## Locating a target work function among films that contain nickel

Calculations with PBEsol in the unnamed plane-wave code, made for one candidate at a time, are to find which of 11 films that contain nickel has a work function of 4.78 eV, within 0.03 eV. From earlier calculations, the mean nearest-neighbour distances of the candidates are as follows.

| candidate | crystal structure | film | mean nearest-neighbour distance (Å) |
|---|---|---|---|
| Ni2B(100) | I4/mcm | 4.9 Å | 1.96 |
| Ni3IrSi4(001) | – | 9 Å, Ir at the surface | 2.33 |
| NiTe(11-20) | NiAs type | 4.0 Å | 2.48 |
| Ni6Ge2P(10-10) | P-62m | 5.3 Å | 2.26 |
| YNiBi(110) | half-Heusler | 11.3 Å | 2.68 |
| CoNiCu(110) | I4mm | 7.0 Å | 2.39 |
| Ni3C(10-10) | R-3c | 5.2 Å | 1.80 |
| Al3Ni2(11-20) | P-3m1 | 8.0 Å | 2.40 |
| FeCo2Ni4(11-20) | R-3m | 4.9 Å | 2.37 |
| FeCoNi(010) | – | 9 Å, Fe at the surface | 2.43 |
| Fe2Co3Ni(110) | Pmm2 | 4.0 Å | 2.36 |

For films that contain nickel, previous results indicate that the work function is mostly smaller where the mean nearest-neighbour distance is larger. The search uses this to select candidates.

The calculation for the first candidate, Fe2Co3Ni(110), yields 4.99 eV. This is too high, so a crystal with a larger mean nearest-neighbour distance comes next: NiTe(11-20), with a mean nearest-neighbour distance of 2.48 Å. It gives 4.30 eV. The last two results, joined by a straight line, point to a mean nearest-neighbour distance of about 2.40 Å. The next candidate is Al3Ni2(11-20), whose mean nearest-neighbour distance of 2.40 Å comes closest, and it gives 4.77 eV. This crystal is therefore the one sought, and the search ends.